## Adjusting pressure to reach a chosen lattice parameter a in SiGeP2 (P3m1)

The aim of this search is to find the pressure at which the lattice parameter a of SiGeP2 (P3m1) reaches 3.586 Å, within 0.002 Å. Each setting is checked by a calculation with rVV10 in the unnamed code. Runs are possible only at the following settings: 0, 0.5, 1 and 2 GPa.

A first calculation at 1 GPa yields 3.603 Å.

The latest result is too high. The next setting is taken from the side indicated by the fact that pressure usually shortens the lattice parameters, so the search proceeds to 2 GPa, where the value is 3.586 Å. At 2 GPa, the value of 3.586 Å satisfies the target, so the search stops here after two runs.